The task is to identify which of 12 crystals of space group P3m1 has a mean nearest-neighbour distance of 2.05 Å, within 0.03 Å. The mean nearest-neighbour distance is calculated for one candidate at a time with PBE in GPAW. The table below lists the known mean atomic mass for each candidate.

```
candidate    mean atomic mass (u)
Al2GaAsN2                      38
Si4SnC5                        29
Si5Ge3PbC3                     50
TiC                            30
CoNiAsP                        56
HfSiC2                         58
Zn2Hg2TeS3                     94
MgZnPI                         62
ZrSi7C8                        24
Cd5HgTe3S3                    103
Ni2Pt2MoSi4                    80
NiCuSn3                        96
```

Previous results for crystals of space group P3m1 suggest that a higher mean atomic mass is mostly accompanied by a larger mean nearest-neighbour distance. The next candidate is chosen on this basis. The initial candidate is Si5Ge3PbC3, which gives 2.09 Å. Since the result exceeds the target, the next candidate should have a lower mean atomic mass. This is Al2GaAsN2 (38 u), which gives 2.04 Å. The search is therefore complete, with this crystal as the result after two runs.